Screening crystals of space group Pnma for a target formation energy

The task is to find, among 13 crystals of space group Pnma, a crystal whose formation energy is -2.68 eV/atom to within 0.10 eV/atom. Each candidate is calculated in turn with PBE+U, using VASP. From earlier calculations we know the volume per atom of each candidate, and these values are collected in the table that follows.

```
candidate  volume per atom (Å³)
CrSO4                      13.0
TiTlFeO4                   13.2
EuInAg5                    21.8
HoCrO3                     11.3
EuNi4Si2                   14.2
LiVSeO4                    11.9
HoFeO3                     11.4
LiMnPO4                    11.2
ErCoO3                     10.3
EuMgSi                     24.7
GdAl3Ni                    17.8
CdFeBO4                    11.0
Mn2BO3F                    11.4
```

Earlier results for crystals of space group Pnma show that those with a larger volume per atom mostly have a higher formation energy, and we use this to guide the choice of candidates.

As a first candidate we take Mn2BO3F, which gives -2.56 eV/atom.

The result lies above the target. Following the rule of thumb, we pick a crystal whose volume per atom is smaller, namely LiMnPO4 (11.2 Å³), and obtain -2.64 eV/atom.

This is the crystal we wanted, found after two runs.